Goal: find the biaxial strain in the (001) plane that brings the volume per atom of La2MgTiO6 (P2_1/c) to 12.639 Å³, give or take 0.050 Å³. Method: PET-MAD-S 1.6, code: UPET. Calculations can be done at -3, -1.5, 0, +1.5 and +3 %, and at no other setting.

We start at 0 % and get 12.134 Å³. Our last value was too low, and since stretching a crystal usually gives it more volume, we know where to look next. The run at +1.5 % gives 12.370 Å³.

The linear estimate from the two latest results is about +3.2 %. At +3 %, the nearest available setting, the result is 12.619 Å³. That meets the target of 12.639 Å³ within the tolerance, so no further runs are needed.